Among 13 crystals of space group R3 that contain oxygen, we want one whose mean nearest-neighbour distance is 2.07 Å, within 0.01 Å. The mean nearest-neighbour distance comes from r2SCAN calculations in the unnamed plane-wave code, one crystal at a time.

The table below lists the known mean atomic mass of each candidate.

```
candidate      mean atomic mass (u)
Mg2TiSnO6                     31.12
Cd2SiSnO6                     46.76
LiTaNbAgO6                    48.47
Cr2FeCoO6                     31.48
MgGeSn2O6                     43.03
LiNb2HO6                      28.98
MgHfAl2O6                     35.28
Ce2CdSnO6                     60.74
Ti3Cu2P6TeO24                 26.89
GaIn3O6                       51.02
TiZn2PbO6                     48.18
LaSc2GaO6                     39.45
Pt3TeO6                       80.88
```

This rule holds for crystals of space group R3 that contain oxygen in earlier results: if the mean atomic mass is higher, the mean nearest-neighbour distance is mostly larger too. It guides the search. The first candidate is Ce2CdSnO6. The calculation gives 2.25 Å. The value is above the target. So the next crystal should have a lower mean atomic mass. MgGeSn2O6 has 43.03 u, and it gives 2.07 Å. This matches the target of 2.07 Å. The search ends here.